**Search over biaxial strain in the (110) plane for a chosen mean nearest-neighbour distance of BaZrO3 (cubic perovskite)**

For BaZrO3 (cubic perovskite) we search for the biaxial strain in the (110) plane that gives a mean nearest-neighbour distance of 2.294 Å within 0.001 Å. Each run is a PBE calculation in VASP 6.6.1. Runs are possible only at -1.2, 0, +1.2 and +2.4 %.

We start at +2.4 % and get 2.300 Å.

The value so far is too high. Since stretching a crystal usually moves its atoms apart, the next setting to try is +1.2 %, which gives 2.297 Å.

A straight line through the last two runs reaches the target at about 0.0 %. The nearest setting we can use is 0 %, and it gives 2.293 Å.

That meets the target of 2.294 Å within the tolerance, so no further runs are needed.

To keep the record complete, every run described above appears in the table below, earliest first.

```
strain (%)  mean nearest-neighbour distance (Å)
2.4                                       2.300
1.2                                       2.297
0                                         2.293
```